Using VASP with PBEsol, a series of runs for ZnTe (P6_3mc) was made to locate the biaxial strain in the (0001) plane that gives an in-plane stress of -2.30 GPa to within 0.20 GPa. At -2, -1, +1 and +2 %, and at no other setting, runs could be performed.

The first run, at +2 %, gives 1.97 GPa.

Because more stretching needs more tensile stress, a result that is too high points to +1 % as the next setting. That run gives 1.03 GPa.

A straight line through the last two runs reaches the target at about -2.5 %. The nearest available setting is -2 %, which gives -2.26 GPa.

The result meets the target of -2.30 GPa within the tolerance, which ends the search.